Which pressure brings the density of LaScO3 (P-6m2) to 4.204 g/cm³, give or take 0.010 g/cm³? Runs with vdW-DF-C09 in SIESTA settle it. The available runs cover 0, 1.5, 3 and 6 GPa and nothing in between.

Starting from 0 GPa, the calculation gives 4.171 g/cm³.

It is known that pressure raises the density. With the current value too low, the search moves to 3 GPa and obtains 4.279 g/cm³.

Treating the change between the last two runs as linear, we expect the target near 0.9 GPa. The run at 1.5 GPa, the nearest available, gives 4.226 g/cm³.

None of the settings works. The target of 4.204 g/cm³ lies between the values from 0 GPa and 1.5 GPa, adjacent settings that both fall outside the tolerance. Of these, 1.5 GPa is closer, with 4.226 g/cm³. Interpolating linearly, the target corresponds to about 0.9 GPa.